**Finding the strain along [100] under uniaxial stress at which GaIn7Te4Se4 (Pm) reaches a target density**

Using MACE 0.3.16 with MACE-MPA-0+D3(BJ), we search for the strain along [100] under uniaxial stress that gives GaIn7Te4Se4 (Pm) a density of 5.472 g/cm³, accepting any result within 0.005 g/cm³ of this value. The setup permits computations at -2, -1, 0, +1 and +2 %, and no further settings are included in the series.

A first calculation at -1 % gives a value of 5.541 g/cm³. As the current result is too high and stretching a crystal usually lowers its density, the search continues on the side this indicates, with 0 %. That run gives 5.515 g/cm³. A straight line through the last two runs reaches the target at about +1.7 %. The nearest available setting is +2 %, and there the calculation gives 5.470 g/cm³. With this value inside the tolerance, the search is complete after three runs.